The aim was to find the biaxial strain in the (0001) plane at which the mean nearest-neighbour distance of CaHgSO (P6_3mc) reached 2.298 Å, within 0.001 Å. Calculations with r2SCAN in the unnamed plane-wave code were used to answer this. Only the settings -1.6, -0.8, 0, +0.8 and +1.6 % were available for the runs.

The search began at 0 %, which gave 2.306 Å. Because stretching a crystal usually moves its atoms apart, a result that was too high indicated which side to search next. The workflow ran -0.8 % and obtained 2.302 Å.

From the last two runs, a linear estimate placed the target near -1.60 %. The nearest available setting, -1.6 %, gave 2.298 Å. The tolerance was met at this point, and the search ended.